In this part we want to find the biaxial strain in its plane at which the band gap of MoSeS (single layer) reaches 2.307 eV, within 0.030 eV. To answer this we ran calculations with GLLB-SC in GPAW 26.7.0. We did not relax the structures in this step. They had already been relaxed with PBE. Our choice was restricted to the settings we could actually run, which were -1, 0, +1 and +2 %.

The run at 0 % comes out at 2.156 eV. This is lower than we want, and we need a second point to see which way to go. At +2 % we get 1.617 eV. The linear estimate from the last two runs is about -0.6 %. We used -1 %, the nearest available setting, which gives 2.306 eV. That is within the tolerance, so the search stops here.

All of the runs described so far are summarised in the table below, in the order in which they were made.

| strain (%) | band gap (eV) |
|---|---|
| 0 | 2.156 |
| 2 | 1.617 |
| -1 | 2.306 |